We want a density of 7.294 g/cm³ for Nb3VC2N2 (Cm), within 0.004 g/cm³. The setting to change is the strain along [001] under uniaxial stress. All runs are PET-OMat-S calculations in UPET 0.3.1. We can only run the calculation at -1, 0, +1 and +2 %. No other settings are available.

We start at -1 %. The result is 7.324 g/cm³. The last run gives a value that is too high. The next setting follows from the fact that stretching a crystal usually lowers its density. It is +1 %, and it gives 7.267 g/cm³.

A straight line through the last two runs reaches the target at about +0.1 %. The nearest available setting is 0 %. It gives 7.293 g/cm³. That is within the tolerance, so the search stops here.